The task was to find, by calculation with PBEsol in the unnamed code, the share of Te replaced by Se at which Bi2Sb4Te9 (single layer) has a mean nearest-neighbour distance of 2.92 Å within 0.01 Å. I should say that runs are possible at 0, 33.3, 44.4, 88.9 and 100 % and at nothing in between.

The first setting tried was 100 %, and it gave 2.82 Å.

Next comes 88.9 %, with a result of 2.83 Å. The reason for this choice is that the first run, at an end of the available settings, gave a value that was too low, which leaves only one side open.

The result moved towards the target but didn't reach it, so I went on to 33.3 %, which gave 2.92 Å.

That meets the target within the tolerance, so there was no need to go further. In all, the search used three runs.

The table below lists every run from the steps above, in the order they were done.

```
share replaced (%),mean nearest-neighbour distance (Å)
100,2.82
88.9,2.83
33.3,2.92
```